### Which of the crystals that contain tungsten has the wanted mean nearest-neighbour distance

Which of 9 crystals that contain tungsten has a mean nearest-neighbour distance of 2.02 Å, within 0.02 Å? To find out, I calculated the mean nearest-neighbour distance for one candidate at a time. I used PBE in VASP 6.6.1. The mean atomic mass is already known for every candidate. It is listed in the table below.

```
candidate         mean atomic mass (u)
TiAl2Co2W (Imm2)                    67
TaW2Mo2 (I4/mmm)                   148
HfWSi (P3m1)                       130
RuWN2 (P6_3/mmc)                    78
WS3 (P2_1/c)                        70
Hf2TiWSi8 (C222)                    68
AlFe2W (Heusler)                    81
La2WMoN6 (Pmm2)                     64
WMo (Cmmm)                         140
```

Among crystals that contain tungsten, a higher mean atomic mass mostly goes with a larger mean nearest-neighbour distance. This is known from earlier results. It helps us choose the next candidate.

For the first run, I chose TaW2Mo2. Its calculated mean nearest-neighbour distance is 2.75 Å. This is too high. The next choice is La2WMoN6, which has a lower mean atomic mass of 64 u. Its result is 2.02 Å. The target of 2.02 Å is met within the tolerance. The search over crystals took two runs.